The minimum optical phonon frequency of 11 crystals of space group R3m is calculated one by one with PET-MAD-S 1.6 in UPET until one comes within 4.0 cm⁻¹ of 16.4 cm⁻¹. The following table lists the bulk modulus of each candidate, taken from earlier calculations.

| candidate | bulk modulus (GPa) |
|---|---|
| AlGa3InSb5 | 46.76 |
| TaSi7C8 | 204.83 |
| HfMoSiN | 189.43 |
| Al3B2As2P3 | 94.67 |
| BeCd4Te5 | 40.28 |
| TiNbC | 163.38 |
| BaSrBrN | 43.05 |
| TiTa2NbN4 | 239.31 |
| CsKICl | 13.45 |
| Si4GeSn5 | 54.98 |
| ZnAlAsS | 68.07 |

Earlier results for crystals of space group R3m show that those with a higher bulk modulus mostly have a higher minimum optical phonon frequency. This guides the choice of the next candidate.

The first candidate is HfMoSiN, and its minimum optical phonon frequency comes out as 124.5 cm⁻¹. This is above the target, and BeCd4Te5 is chosen next for its lower bulk modulus of 40.28 GPa. It yields 18.6 cm⁻¹. This matches the target of 16.4 cm⁻¹, so the search stops with this crystal.